At which pressure does the band gap of HSeC2 (C2/c) reach 0.182 eV, within 0.030 eV? We answer this with calculations using rVV10 in Quantum ESPRESSO 7.5. Runs are available at 0, 2, 6 and 8 GPa and at no other settings.

Our starting point is 0 GPa, which gives 0.801 eV. The value from the first run, made at the end of the range, is too high. The remaining settings all lie on one side, so 6 GPa comes next. It yields 0.289 eV. A straight line through the last two runs reaches the target at about 7.3 GPa. The nearest available setting is 8 GPa, which gives 0.201 eV. This is within the tolerance of the target, so the search ends here after three runs.

The runs described so far are summarised below, in the order in which they were done.

| pressure (GPa) | band gap (eV) |
|---|---|
| 0 | 0.801 |
| 6 | 0.289 |
| 8 | 0.201 |